Finding a target maximum gap near the Fermi level among phosphorus-doped crystals

Which of 11 phosphorus-doped crystals has a maximum gap near the Fermi level of 1.02 eV, within 0.06 eV? We calculate the maximum gap near the Fermi level for one candidate at a time, with r2SCAN in the unnamed code.

Earlier calculations give the change in volume per atom of each candidate. The table below lists them.

| candidate | crystal structure | defect | change in volume (%) |
|---|---|---|---|
| Zn2GaAgSe4 | I-42m | P-doped, cell of 32 atoms | −0.9 |
| LiC2O2 | C2/m | P-doped, cell of 50 atoms | 3.6 |
| Ba2I2O | Ibam | P-doped, cell of 50 atoms | 2.6 |
| BaWO4 | I4_1/a | P-doped, cell of 24 atoms | 5.0 |
| Zr2SN2 | P6_3/mmc | P-doped, cell of 40 atoms | 0.2 |
| LiAsSe2 | C2/m | P-doped, cell of 32 atoms | −0.4 |
| Cu2GeSe2S | Cmc2_1 | P-doped, cell of 36 atoms | −0.2 |
| AgInTe2 | I-42d | P-doped, cell of 32 atoms | −2.4 |
| Si7Ge | Pmm2 | P-doped, cell of 32 atoms | −1.2 |
| MgZn7O8 | P3m1 | P-doped, cell of 48 atoms | 2.4 |
| BaAl2O4 | P6_322 | P-doped, cell of 42 atoms | 5.6 |

Among phosphorus-doped crystals, a larger change in volume per atom mostly goes with a larger maximum gap near the Fermi level. Earlier results show this. It guides our choice.

The first candidate is P-doped LiC2O2. Its maximum gap near the Fermi level comes out as 1.17 eV.

This is too high. So we pick a crystal with a smaller change in volume per atom: P-doped Ba2I2O, with 2.6 %. It gives 1.02 eV.

So this is the crystal we were looking for.